Which crystal fits? A target ionisation energy among films with (100) faces

The task is to find a crystal among 9 films with (100) faces whose ionisation energy is 4.6 eV. A deviation of 0.1 eV is allowed. We calculate one candidate after another with PBE+D3(BJ) in CP2K. The atomic positions and cells had already been relaxed with PBEsol. For each candidate, the band gap is already known from previous calculations. The table collects them.

| candidate | crystal structure | film | band gap (eV) |
|---|---|---|---|
| Mg2Sn3O8(100) | C2/m | 14.8 Å | 2.344 |
| GaAlN2(100) | Pmn2_1 | 6.3 Å | 2.377 |
| Sr2Li2TeC(100) | Pmn2_1 | 8.2 Å | 0.302 |
| AlGa4P5(100) | I-4m2 | 5.8 Å | 0.387 |
| KLaC2O6(100) | Pmn2_1 | 10.2 Å | 3.491 |
| SrCa2F6(100) | I4/mmm | 5.9 Å | 5.432 |
| Zn2HgSe3(100) | Imm2 | 8.2 Å | 1.337 |
| Si2Ge4Sn3C(100) | Imm2 | 4.0 Å | 0.430 |
| GaIn2As3(100) | I-4m2 | 6.3 Å | 0.251 |

Among films with (100) faces, a larger band gap mostly goes with a higher ionisation energy. This is known from earlier results. It guides the choice of candidates.

We start with GaAlN2(100). The result is 5.9 eV. The last result is too high. We therefore try Si2Ge4Sn3C(100), whose band gap of 0.430 eV is smaller. This gives 4.5 eV. The result is close enough to the target. This crystal is the answer.